To find the strain along [111] under uniaxial stress giving Ni (fcc) a density of 9.370 g/cm³ (tolerance 0.008 g/cm³), a series of TPSS calculations was run in VASP 6.6.1. Only the settings -1.5, -0.75, 0, +0.75 and +1.5 % can be run.

The search starts at 0 %, with a result of 9.289 g/cm³.
Stretching a crystal usually lowers its density, and the value so far is too low. The next run accordingly uses -1.5 % and yields 9.365 g/cm³.
The result is within the tolerance, so no further runs are needed. Total: two runs.